This search concerns Sr2TiSnO6 (P4/mmm): which pressure brings its mean nearest-neighbour distance to 2.123 Å, within 0.002 Å? Each run is a calculation with rigid-ion Morse in LAMMPS 22 Jul 2025. Runs may be made at 0, 2, 4 and 8 GPa. No other settings are possible.

The initial run at 0 GPa gives a value of 2.137 Å. As pressure usually brings the atoms closer together, and the present result is too high, the setting 4 GPa lies on the appropriate side. Its run gives 2.120 Å. Since the results at 0 GPa and 4 GPa bracket the target, 2 GPa is taken next. The result is 2.128 Å. Neither 2 GPa nor 4 GPa gives a result within the tolerance, although the target of 2.123 Å lies between them and no setting exists between the two. Of these, 4 GPa is closer, with 2.120 Å. By a straight line between the two results, the target would be reached at about 3.2 GPa.